The search covers 13 crystals that contain lithium, looking for a density of 5.6 g/cm³ give or take 0.1 g/cm³. Each candidate is calculated in turn, with optB88-vdW in SIESTA. Below are the candidates and their already known mean atomic mass.

```
candidate,mean atomic mass (u)
Li2TaNbO6 (C2),38.4
LiInNCl (R3m),42.8
Li4SO (P4/mmm),12.6
Li2MoGeO6 (R-3),27.8
LiTaNbAgO6 (C2),48.5
Li2HgSnSe3S (Cm),75.3
LiAlO2 (P4_12_12),16.5
NaLiAl2O4 (C222_1),18.5
LiMgBi (P4/nmm),80.1
Li2AuSn (F-43m),82.4
Li3Sb (P6_3/mmc),35.6
LiAl2Pd (Heusler),41.8
Li2WO4 (spinel),37.4
```

In earlier results for crystals that contain lithium, the density was mostly higher where the mean atomic mass was higher. This rule, limited to crystals that contain lithium, informs the selection.

1. The search starts with Li3Sb, whose density comes out at 3.0 g/cm³.
2. The result falls short. Choosing a higher mean atomic mass leads to Li2HgSnSe3S (75.3 u), which gives 4.8 g/cm³.
3. Since the value is too low, Li2AuSn is chosen for its higher mean atomic mass of 82.4 u. Its result is 7.7 g/cm³.
4. Joining the last two points with a straight line gives a mean atomic mass near 77.3 u. LiMgBi, with 80.1 u, is nearest among the rest and gives 5.6 g/cm³.

That result meets the target of 5.6 g/cm³, and the search stops after four runs.